Calculations with rSCAN, performed in GPAW 26.7.0, are used to find the pressure at which InN (zinc blende) has a mean nearest-neighbour distance of 2.14 Å, allowing a deviation of 0.01 Å. Calculations are available only at the settings 0, 5, 10 and 15 GPa.

The search begins at 0 GPa, where the result is 2.16 Å. It is established that pressure usually brings the atoms closer together. Since the value so far is too high, the search moved to 10 GPa, where the calculation gave 2.12 Å. A linear estimate from the last two results places the target near 5.0 GPa. The closest setting that can be used is 5 GPa, and it yields 2.14 Å. The result falls within the tolerance, which ends the search after three runs.